Using HSE06 in VASP 6.6.1, candidates from 14 crystals that contain sulfur are calculated one after another to find a band gap of 1.7 eV, within 0.1 eV. Structures used here come from an earlier relaxation with PBE+D3(BJ). The following table gives the mean atomic mass of each candidate, which is already known.

```
candidate     structure  mean atomic mass (u)
SnSeS            Pmn2_1                  76.6
ScBi2SbTe3S3         Cm                 106.4
TaReS4               Pm                  82.6
ZrS3             P2_1/m                  46.9
AlS              P6_3mc                  29.5
In6TeSe2S3           Cm                  89.2
Sc2Zn2S5          P-3m1                  42.3
Sb2S3              Pnma                  67.9
W2Mo2Se5S3           Pm                  87.6
PtSnSe2S2            Pm                  89.3
Cu2WS4            I-42m                  62.7
Mo2SeS3              Cm                  61.2
WMoS4             P-3m1                  68.0
W2TeS3            P-6m2                  98.6
```

Among crystals that contain sulfur, a higher mean atomic mass has mostly gone with a smaller band gap in earlier results. The choice of candidates follows this trend.

Starting with Cu2WS4, the calculation gives 2.2 eV. This is too high, so a crystal with a higher mean atomic mass is next: TaReS4, with 82.6 u. It gives 1.1 eV. According to a straight line through the last two points, a mean atomic mass of about 71.7 u should meet the target. The closest remaining choice, WMoS4 at 68.0 u, gives 1.3 eV. This is too low, so a crystal with a lower mean atomic mass is next: Sb2S3, with 67.9 u. It gives 1.7 eV. This crystal is the one the search was looking for, found after four runs.